# Finding the strain along [1-100] under uniaxial stress at which ZnS (P3m1) has the wanted band gap

The question for ZnS (P3m1) is at which strain along [1-100] under uniaxial stress its band gap reaches 2.00 eV, within 0.01 eV. We answer it with PBEsol calculations in VASP. The calculations can be done at 0, +0.8, +1.6 and +2.4 % and at no other settings.

At 0 %, the starting point, the result is 2.10 eV.
The first run already used the setting at the end of the range, and its value came out too high. Only settings on one side remain, so the next run used +0.8 %, which gave 2.06 eV.
Since the last step did not go far enough, the next setting is +1.6 %, further in the same direction, with a result of 2.03 eV.
A straight line through the last two runs reaches the target at about +2.40 %. The nearest setting available is +2.4 %, and it gives 2.00 eV.
This lies close enough to the target value of 2.00 eV, so no further runs are needed.